The strain along [0001] under uniaxial stress at which K2GeF6 (P-3m1) reaches a given volume per atom

The question here is what strain along [0001] under uniaxial stress brings the volume per atom of K2GeF6 (P-3m1) to 14.097 Å³, within 0.010 Å³. Runs with PBEsol in VASP are used to find it. The settings covered by the runs are -1.5, -0.75, 0, +0.75 and +1.5 %. No other settings can be checked with this data.

Starting at 0 %, the calculation gives 14.162 Å³.

At this point the value is too high. The search continues on the side given by the fact that stretching a crystal usually gives it more volume, which leads to −0.75 % and a result of 14.093 Å³.

Since this falls within the tolerance, the search is complete.

If one interpolates between the runs, a value of exactly 14.097 Å³ corresponds to about −0.707 %.